**Search over strain along [001] under uniaxial stress for a chosen transverse strain of TaVSe4 (Cmmm)**

For TaVSe4 (Cmmm), the strain along [001] under uniaxial stress is varied until the transverse strain reaches −0.184 % within 0.040 %. Each run is a PBE calculation in GPAW. The data set covers -1.5, -0.75, +0.75 and +1.5 % and no intermediate settings.

A first calculation at −1.5 % yields 0.429 %. The value so far is too high. Since a crystal that is stretched in one direction usually shrinks across it, the next run uses −0.75 %, which gives 0.218 %. By a linear estimate from the last two runs, the target lies at about +0.68 %. Running at +0.75 %, the nearest available setting, gives −0.212 %. That result is close enough to −0.184 %, and the search stops after three runs.

All runs from the description above are collected here in the order of execution.

\begin{tabular}{lr}
\hline
strain (\%) & transverse strain (\%) \\
\hline
-1.5 & 0.429 \\
-0.75 & 0.218 \\
0.75 & -0.212 \\
\hline
\end{tabular}